For BN (P6_3/mmc), the biaxial strain in the (0001) plane is varied until the mean nearest-neighbour distance reaches 1.483 Å within 0.002 Å. Each run is an rVV10 calculation in the unnamed code. The data set covers -1, 0, +1 and +2 % and no intermediate settings.

At 0 %, the starting run gives 1.452 Å. The value so far is too low. Since stretching a crystal usually moves its atoms apart, the next run uses +2 %, which gives 1.482 Å. With the target of 1.483 Å met within the tolerance, the search ends.